Sought is the one among 13 crystals of three elements whose maximum zone-centre phonon frequency without LO shift equals 560.41 cm⁻¹ within 20.00 cm⁻¹. Each candidate is calculated in turn with WC using SIESTA. For each candidate, the table gives the known mean atomic mass.

| candidate | structure | mean atomic mass (u) |
|---|---|---|
| HgCdSe2 | P-4m2 | 118 |
| LiPSe2 | P4/mmm | 49 |
| InTlS2 | P6_3/mmc | 96 |
| MgGa2Sb2 | R-3m | 81 |
| TlCuTe2 | P-4m2 | 131 |
| NaCuAs | P6_3/mmc | 54 |
| MgHgO2 | R-3m | 64 |
| Hg3TeS2 | I-4m2 | 132 |
| PbZrO3 | P4mm | 69 |
| Pb2SeS | P4/mmm | 131 |
| TiCuO2 | R-3m | 36 |
| Na6TeC | Pmmm | 35 |
| K2PtC2 | P-3m1 | 59 |

Guiding the choice is a trend seen in earlier results for crystals of three elements: a higher mean atomic mass mostly goes with a lower maximum zone-centre phonon frequency without LO shift. The first candidate is MgGa2Sb2, with a maximum zone-centre phonon frequency without LO shift of 251.38 cm⁻¹. For K2PtC2, chosen for its lower mean atomic mass of 59 u after a result that was too low, the calculation gives 1799.07 cm⁻¹. According to a straight line through the last two results, the target corresponds to a mean atomic mass near 77 u. PbZrO3, whose mean atomic mass of 69 u is closest among those left, yields 566.93 cm⁻¹. This is the crystal that was looked for, and the search ends here.